**Matching a target electron affinity within a set of films with (11-20) faces**

Which of 10 films with (11-20) faces has an electron affinity of 3.444 eV, within 0.050 eV? Candidates are calculated one after another with PBE, run in SIESTA. The geometries used here come from an earlier relaxation with PBEsol. Known band gap of the candidates, from previous calculations:

```
candidate          crystal structure             film  band gap (eV)
Zn2HgTe2Se(11-20)               P3m1            6.4 Å          1.738
HfZnO3(11-20)                    R3c            5.3 Å          2.937
LiNbO3(11-20)                    R3c            5.1 Å          3.506
Al2In3P5(11-20)                  R3m            8.1 Å          1.381
ZrSiC2(11-20)                    R3m            9.9 Å          0.778
In2AsP(11-20)                   P3m1            4.2 Å          1.940
GeSn2C(11-20)                    R3m            3.9 Å          0.528
AlAuO2(11-20)                   R-3m            5.8 Å          0.822
GeSn(11-20)                     P3m1  6.5 Å, H-capped          1.070
Si4GeC(11-20)                   P3m1            3.6 Å          0.530
```

The choice was guided by earlier results for films with (11-20) faces: where the band gap is larger, the electron affinity is mostly smaller.

The search starts with LiNbO3(11-20), for which an electron affinity of 2.665 eV is obtained. Since the last value falls short of the target, a candidate with a smaller band gap is chosen. In2AsP(11-20) (1.940 eV) gives 3.414 eV. This crystal is the one sought, and the search ends.